The aim is to determine the biaxial strain in the (100) plane at which the density of BaSr2Ru3O9 (P4/mmm) reaches 6.94 g/cm³ to within 0.01 g/cm³. The question is addressed through calculations with PBEsol in VASP 6.6.1. Runs were possible at -1.6, -0.8, 0 and +0.8 % only, and the discussion below is confined to these settings.

The search begins at 0 %, where the result is 6.89 g/cm³.

At -1.6 %, the calculation gives 6.94 g/cm³. This setting was selected because the preceding value was too low and because stretching a crystal usually lowers its density. The deviation from the target is within the tolerance. The search is accordingly complete after two runs.